## Screening crystals of space group Cmmm for a chosen formation energy

The question here is which of 12 crystals of space group Cmmm has a formation energy of -2.06 eV/atom, within 0.08 eV/atom. We calculate the formation energy one candidate at a time with PBEsol in VASP.

The table below gives the mean atomic mass of each candidate, which we know in advance.

| candidate | mean atomic mass (u) |
|---|---|
| ZrNbMo2N4 | 54.01 |
| Ca4TiRuO8 | 31.23 |
| TaNb2N3 | 68.13 |
| Nb2V2CN3 | 42.72 |
| FePt3 | 160.27 |
| Ge4SeS3 | 58.21 |
| NbV2IrO8 | 42.92 |
| Ti3Nb2WN6 | 49.77 |
| YCo3Ni2 | 63.85 |
| Co3Si2Ge | 50.93 |
| MgZnO2 | 30.42 |
| NbWS4 | 67.50 |

Earlier results for crystals of space group Cmmm show that those with a higher mean atomic mass mostly have a higher formation energy, and we use this to guide the choice. First up is ZrNbMo2N4, with a formation energy of -0.94 eV/atom. The result exceeds the target, so a lower mean atomic mass is needed. MgZnO2 has 30.42 u and gives -2.07 eV/atom. That settles it: this is the crystal we were looking for, found after two runs.